We look for a crystal among 11 crystals with the rock-salt structure with a minimum direct gap of 4.3 eV. A result within 0.2 eV counts. Each candidate is calculated on its own with GLLB-SC in GPAW. The structures used here come from an earlier relaxation with r2SCAN.

The table below gives the known mean atomic mass of every candidate.

| candidate | mean atomic mass (u) |
|---|---|
| PbSe | 143.1 |
| MgS | 28.2 |
| CaO | 28.0 |
| CaSe | 59.5 |
| GaN | 41.9 |
| KCl | 37.3 |
| AlN | 20.5 |
| CaTe | 83.8 |
| MgO | 20.2 |
| NaBr | 51.4 |
| AgCl | 71.7 |

Earlier results for crystals with the rock-salt structure show a trend. Those with a higher mean atomic mass mostly have a smaller minimum direct gap. I used this to choose the next candidate.

First we calculate MgS. It gives 6.3 eV.

The value is too high, so the next crystal needs a higher mean atomic mass. We try CaSe (59.5 u) and get 5.0 eV.

We draw a straight line through the last two results. It meets the target at a mean atomic mass of about 76.4 u. The nearest remaining crystal is AgCl (71.7 u). Its result is 4.3 eV.

The value is close enough to 4.3 eV. This crystal is the answer.